We look for a minimum direct gap of 2.293 eV, to within 0.100 eV, among 14 crystals that contain indium, calculating the candidates one by one with G0W0@PBEsol in VASP. Before these calculations, the structures were relaxed with a different method, PBEsol.

For every candidate we already know the mean atomic mass, given in the following table.

| candidate | structure | mean atomic mass (u) |
|---|---|---|
| Al2GaInO6 | R3 | 33.5 |
| YAl2InN4 | P3m1 | 39.2 |
| In2O3 | R-3c | 55.5 |
| ScGaIn2N4 | P3m1 | 50.0 |
| AlIn2As2P | I-4m2 | 72.9 |
| InI | Cmcm | 120.9 |
| GaInO3 | P6_3/mmc | 46.5 |
| ScAlInN3 | I4mm | 38.1 |
| AlIn2Sb3 | I-4m2 | 103.7 |
| Al2InAsP2 | Imm2 | 50.9 |
| GaInAsP | Pmm2 | 72.6 |
| Sc2GaInO6 | P-6m2 | 37.0 |
| ScInO3 | P6_3/mmc | 41.6 |
| GaIn3P4 | P-43m | 67.3 |

Previous results for crystals that contain indium point to a simple trend, in which those with a higher mean atomic mass mostly have a smaller minimum direct gap. The choice of candidates follows this trend.

1. Sc2GaInO6 goes first, with a minimum direct gap of 4.111 eV.
2. That is too high, so next comes a crystal with a higher mean atomic mass: GaInAsP, whose mean atomic mass is 72.6 u. It gives 0.946 eV.
3. From the last two results, a straight line reaches the target at a mean atomic mass of about 57.4 u. We take In2O3 (55.5 u), the nearest remaining candidate, and get 2.390 eV.

The value agrees with the target within the tolerance, and the search is complete after three runs.